Task for ZrO2 (P4_2/nmc): tune the biaxial strain in the (001) plane until the minimum direct gap hits 5.411 eV, within 0.040 eV. All runs use HSE06@PBE in GPAW. Before these calculations, another method, PBEsol, relaxes the crystal structures. The only settings we can calculate are 0, +1.2, +2.4 and +3.6 %.

First run at 0 %: 6.205 eV.

The value from the first run, at an end of the range, is too high. The search therefore continues on the remaining side with +1.2 %, and the result is 5.965 eV.

A straight line through the last two runs reaches the target at about +4.0 %. The nearest available setting is +3.6 %, and it gives 5.439 eV.

That is within the tolerance. The search takes three runs in total.